# Picking a crystal by band gap from crystals of space group C2/m that contain oxygen

I go through 11 crystals of space group C2/m that contain oxygen one by one, calculating the band gap with HSE06 in the unnamed plane-wave code, until one is within 0.20 eV of 2.96 eV. The geometries come from an earlier relaxation with r2SCAN. The mean atomic mass is already known for every candidate:

| candidate | mean atomic mass (u) |
|---|---|
| Na3Y2ScO6 | 32 |
| GeSn3O8 | 46 |
| Ca2Nb2O7 | 34 |
| Sr2Sb2S3O2 | 61 |
| Sr2Nb2O7 | 43 |
| YNbO4 | 41 |
| HfSn3O8 | 55 |
| Bi4PIO4 | 106 |
| Ga2O3 | 37 |
| GaIn2Cu3O6 | 49 |
| Sc2Si2O7 | 23 |

Among crystals of space group C2/m that contain oxygen, a higher mean atomic mass has mostly gone with a smaller band gap in earlier results, so I let the mean atomic mass guide my choice.

1. I start with Ga2O3: 4.18 eV.
2. Too high. I switch to a higher mean atomic mass, choosing GaIn2Cu3O6 at 49 u: 1.83 eV.
3. Linear estimate: a mean atomic mass of about 43 u. Among the remaining crystals Sr2Nb2O7 comes closest at 43 u. It gives 5.60 eV.
4. Taking the last two results as a straight line, the target lies at a mean atomic mass near 47 u, so I calculate GeSn3O8 (46 u) next: 2.86 eV.

This crystal meets the target of 2.96 eV, and the search is over.